One candidate at a time, PBEsol calculations in GPAW give the work function of 9 films with (001) faces that contain sulfur, until one reaches 2.708 eV within 0.060 eV.

The mean nearest-neighbour distance of each candidate is known from earlier calculations:

| candidate | crystal structure | film | mean nearest-neighbour distance (Å) |
|---|---|---|---|
| ScSn2S3(001) | – | 8 Å, Sn at the surface | 2.6400 |
| PdPtSe2S2(001) | P2_1/c | 8.4 Å | 2.2776 |
| Nb5Se2S2(001) | C2/m | 20.8 Å | 2.5276 |
| CuS2(001) | Pa-3 | 8.6 Å | 2.1511 |
| YS(001) | rock salt | 5.5 Å | 2.7269 |
| CuAsS(001) | Pnma | 8.1 Å | 2.2057 |
| MnS2(001) | Fd-3m | 4.7 Å | 2.1564 |
| ReTeS(001) | F-43m | 10.0 Å | 2.4494 |
| ZrHfS2O2(001) | – | 7 Å, S at the surface | 2.1706 |

In films with (001) faces that contain sulfur, earlier results link a larger mean nearest-neighbour distance mostly to a smaller work function. This trend guides which candidate comes next.

First, MnS2(001) is calculated: 5.399 eV. The result is too high. Next is YS(001), whose mean nearest-neighbour distance is larger (2.7269 Å), giving 2.734 eV. The result meets the target of 2.708 eV within tolerance, and the search ends with this crystal after two runs.